I have 12 films that contain zinc to choose from and want one with a band gap of 2.705 eV, within 0.100 eV. The band gap is calculated with PBEsol in the unnamed code, candidate by candidate.

From earlier calculations I already know the mean nearest-neighbour distance of each candidate:

| candidate | crystal structure | film | mean nearest-neighbour distance (Å) |
|---|---|---|---|
| Mg2Zn3TeSe4(11-20) | R3m | 8.2 Å | 2.4588 |
| ZnSiO3(11-20) | R-3 | 4.8 Å | 1.7650 |
| Zn4TeSe2S(100) | I-42m | 5.7 Å | 2.4457 |
| SrZnAu5(100) | – | 11 Å, Au at the surface | 2.7673 |
| Zn2Cd2TeS3(11-20) | P3m1 | 10.1 Å | 2.3929 |
| Zn5Au(10-10) | P-62m | 4.1 Å | 2.5600 |
| TaZn2N3(100) | Cmc2_1 | 4.9 Å | 1.9115 |
| ZnCdHg4Se6(010) | Cm | 12.8 Å | 2.5396 |
| ZnBeGeSnP4(100) | I-4 | 5.4 Å | 2.2459 |
| MgZn2CdS4(11-20) | P3m1 | 3.9 Å | 2.2821 |
| Zn2SiO4(010) | Pbam | 14.0 Å | 1.8366 |
| ZnGaCuIr(100) | I-4m2 | 5.7 Å | 2.5515 |

Earlier results on films that contain zinc link a larger mean nearest-neighbour distance to a smaller band gap in most cases, and I rely on that when picking candidates.

For ZnGaCuIr(100), the first crystal I calculate, the result is 0.000 eV. Too low, so the next candidate should have a smaller mean nearest-neighbour distance. I pick Zn2SiO4(010), with 1.8366 Å, which gives 2.006 eV. To bring the value up, I go to a crystal with a smaller mean nearest-neighbour distance: ZnSiO3(11-20) (1.7650 Å). It gives 2.817 eV. After three runs, I end the search here. Going by the results so far and the rule I used to choose candidates, the crystal I am looking for should have a mean nearest-neighbour distance between 1.7650 Å and 1.8366 Å. None of the crystals I have not yet tried falls in that range. The closest I came was ZnSiO3(11-20), with 2.817 eV.